Finding the pressure that gives YNbCoAu (Amm2) its wanted lattice parameter c

For YNbCoAu (Amm2), we search for the pressure that brings the lattice parameter c to 11.1552 Å, within 0.0300 Å. Each run uses r2SCAN in GPAW 26.7.0. Only the settings 0, 3, 6 and 12 GPa are available for a run, and the search stays within them.

The first run, at 12 GPa, gives 10.5033 Å.

So far the value is too low. We know that pressure usually shortens the lattice parameters. This points to 6 GPa as the next setting, and it yields 10.7343 Å.

We continue in the same direction to 3 GPa, since the last step did not go far enough. The result is 10.9105 Å.

Drawing a straight line through the last two results, we expect the target at about -1.2 GPa. The closest setting we can use is 0 GPa, which yields 11.1495 Å.

That is close enough to the target of 11.1552 Å, and the search ends here.